# Finding the strain along [0001] under uniaxial stress at which Zn3AlInO6 (R3m) reaches a target maximum zone-centre phonon frequency without LO shift

For Zn3AlInO6 (R3m), the aim is to find the strain along [0001] under uniaxial stress at which the maximum zone-centre phonon frequency without LO shift comes to 729.94 cm⁻¹, within 2.00 cm⁻¹, using PET-MAD-S 1.6 calculations in UPET. Only the settings -1, 0, +1 and +2 % were available for the runs.

The first run, at 0 %, gives 716.36 cm⁻¹.

The value is too low. Which way to move is not yet known from one run, so +2 % is tried next and gives 688.83 cm⁻¹.

Linear estimation from the last two runs gives about -1.0 %. Of the available settings, -1 % lies nearest, and it yields 729.84 cm⁻¹.

Since this result is close enough to the target of 729.94 cm⁻¹, the search ends.

For reference, every run discussed in this section is collected in the following table in chronological order.

| strain (%) | max. phonon at Γ, no LO shift (cm⁻¹) |
|---|---|
| 0 | 716.36 |
| 2 | 688.83 |
| -1 | 729.84 |